This search looks for the biaxial strain in the (001) plane that gives In3SbAsP (Cm) a volume per atom of 30.09 Å³ ± 0.03 Å³. The runs are made with PET-MAD-S 1.6 in UPET. Runs are possible only at 0, +0.75, +1.5 and +2.25 %.

The search starts at +1.5 %. The result is 29.87 Å³. So far the value is too low. It is known that stretching a crystal usually gives it more volume. This points to +2.25 % as the next setting. The result is 30.10 Å³. This lies within the tolerance. The search ends after two runs. The runs, interpolated, place exactly 30.09 Å³ near +2.217 %.